# Finding the biaxial strain in the (111) plane that gives GaSb (zinc blende) the wanted mean nearest-neighbour distance

What we want is the biaxial strain in the (111) plane at which GaSb (zinc blende) has a mean nearest-neighbour distance of 2.6272 Å, give or take 0.0010 Å. To find it, we run r2SCAN+rVV10 calculations in VASP. Our options for the calculation are -1.2, 0, +1.2 and +2.4 %. Any answer has to be one of these.

The first run, at 0 %, gives 2.6466 Å.

So far the result is too high. We know that stretching a crystal usually moves its atoms apart. That points us to -1.2 %, which comes out at 2.6275 Å. Here the result is inside the tolerance, and the search is done after two runs.